### AlAs (zinc blende): setting the minimum direct gap by adjusting the thickness of a film with (110) faces

You wanted to know what thickness of a film with (110) faces brings the minimum direct gap of AlAs (zinc blende) to 1.535 eV, give or take 0.020 eV. I ran WC calculations in Quantum ESPRESSO to find out. These calculations start from structures relaxed earlier with r2SCAN. We can run at 4, 8, 12 and 16.1 Å, but not at anything in between or beyond those.

A first calculation at 4 Å came out at 2.129 eV.

The first run used a setting at one end of the range, and its result was too high. That leaves only the settings on one side, so I tried 8 Å next, which gave 1.620 eV.

That was the right direction but not far enough. Continuing to 12 Å gave 1.524 eV.

That falls within the tolerance, so no further runs were needed.